So, for Si2Ge3Sn (I-4m2): which strain along [001] under uniaxial stress brings its band gap to 0.476 eV, to within 0.005 eV? We'll work it out with GLLB-SC, using GPAW. Before any of this, the crystal structures were relaxed using PBEsol. Keep in mind that the choices are -1, -0.5, 0, +0.5 and +1 %. We can't do a run at any other setting.

Our first run is at 0 %, and it comes out at 0.502 eV. The value is above the target, but one run doesn't tell us which way to move. At +1 % we get 0.549 eV. A linear estimate based on the last two runs says about -0.55 %. The nearest setting we have is -0.5 %, giving 0.474 eV. This is close enough to 0.476 eV, within the tolerance, so the search is done after three runs.